Among 16 films with (100) faces, I want one whose ionisation energy is 6.82 eV, within 0.20 eV. I run PBE in SIESTA 5.4.2, one candidate after another. Known band gaps of the candidates, from earlier calculations:

```
candidate        crystal structure                     film  band gap (eV)
YSc5N6(100)                   C2/m                    9.7 Å          0.410
Al3GaO6(100)                     –  12 Å, Ga at the surface          3.480
Nb2S5(100)                      C2                   15.6 Å          0.666
Zr2SiSnO8(100)               I-4m2                    6.8 Å          2.316
La2Si3N4O3(100)            P-42_1m                   11.7 Å          1.994
AlGa2SbAs2(100)               Imm2                    8.4 Å          0.806
LaNbSi2O8(100)               I-4m2                   10.3 Å          2.336
KLaPdO3(100)                  C2/m                   19.6 Å          0.284
NbSi2BiO8(100)               I-4m2                    3.4 Å          1.206
IrWO4(100)                 P-42_1m                    9.2 Å          0.216
CsNa2BO3(100)                 Pmmn                    5.9 Å          1.946
Ga3In2As5(100)                Imm2                    6.3 Å          0.486
HfO2(100)                   Pca2_1                    7.9 Å          4.017
MgSiN2(100)                 Pna2_1                    8.0 Å          2.127
HfTiO4(100)                P-42_1m                    9.5 Å          2.910
Cd4HgS5(100)                 I-4m2                    4.2 Å          2.086
```

Earlier results for films with (100) faces show that those with a larger band gap mostly have a higher ionisation energy. I use this to choose candidates.

1. Al3GaO6(100) comes first. It gives 7.13 eV.
2. That is above the target. Next is HfTiO4(100), with a smaller band gap of 2.910 eV. Result: 7.30 eV.
3. Against expectation, HfTiO4(100) ends up further from the target. Other things besides the band gap matter. I carry on. To lower the result, a candidate with a smaller band gap is selected, namely LaNbSi2O8(100) (2.336 eV). It yields 6.85 eV.

That matches 6.82 eV, so the search ends here.